### Films with (010) faces and the search for a wanted band gap

Among 9 films with (010) faces, we seek a band gap of 2.9 eV, allowing a deviation of 0.1 eV. Calculations with r2SCAN+D3(BJ)-ATM in the unnamed plane-wave code proceed one candidate at a time.

The following table gives, for every candidate, the mean nearest-neighbour distance known from earlier calculations.

| candidate | crystal structure | film | mean nearest-neighbour distance (Å) |
|---|---|---|---|
| TaNbO5(010) | P2_1/m | 5.7 Å | 1.858 |
| La5As4P(010) | Immm | 6.1 Å | 2.959 |
| Y2ScInN4(010) | C2/m | 6.7 Å | 2.142 |
| Ba6NO3F2(010) | C2/m | 11.7 Å | 2.602 |
| Ta2O5(010) | Cmmm | 6.5 Å | 1.922 |
| Nb2AsP(010) | Imm2 | 8.5 Å | 2.516 |
| Mg3Cd2O5(010) | Immm | 6.7 Å | 2.146 |
| AlGa3As2P2(010) | Cm | 9.8 Å | 2.360 |
| Ga2O3(010) | Pbcn | 5.0 Å | 1.873 |

The choice of the next candidate follows a trend seen in earlier results for films with (010) faces: a larger mean nearest-neighbour distance mostly comes with a smaller band gap.

We take Ga2O3(010) first and obtain a band gap of 1.8 eV. This result is too low, so we turn to a crystal with a smaller mean nearest-neighbour distance: TaNbO5(010), whose mean nearest-neighbour distance is 1.858 Å. It gives 2.9 eV. This crystal matches the target 2.9 eV and ends the search after two runs.